At which biaxial strain in the (0001) plane does the band gap of Al2O3 (R-3c) reach 6.030 eV, within 0.040 eV? You answer this with PBEsol calculations in Quantum ESPRESSO 7.5. A separate PBE relaxation fixed the crystal structures before this step. Only the settings -1.6, -0.8, 0, +0.8 and +1.6 % are available for runs.

At 0 %, the first calculation yields 5.762 eV.

The result falls short of the target. A second run at +0.8 % shows the direction and gives 5.525 eV.

From a linear estimate, the target lies at about -0.90 %. You run the nearest setting, -0.8 %, which gives 5.919 eV.

A linear estimate from the last two runs points to about -1.25 %. You take the closest setting, -1.6 %, and get 6.053 eV.

That meets the target within the tolerance. The search ends here, after four runs.